The aim is to find the strain along [1-100] under uniaxial stress that brings the mean nearest-neighbour distance of Al2GaAs3 (P3m1) to 2.422 Å, to within 0.001 Å. Calculations use PET-OMAD-S+D3(BJ) in UPET. The available settings are -1.6, -0.8, 0, +0.8 and +1.6 %, and runs are limited to these.

The first run, at 0 %, gives 2.432 Å. Next comes −0.8 %, chosen because stretching a crystal usually moves its atoms apart and the value so far is too high. This run gives 2.426 Å. The linear estimate from the last two runs is about −1.33 %. At −1.6 %, the nearest setting available, the result is 2.420 Å. Since 2.422 Å falls between the results for the neighbouring settings −1.6 % and −0.8 %, and neither is within the tolerance, the search stops here. The nearer result is that of −1.6 %, 2.420 Å. A straight line between the two reaches the target at roughly −1.33 %.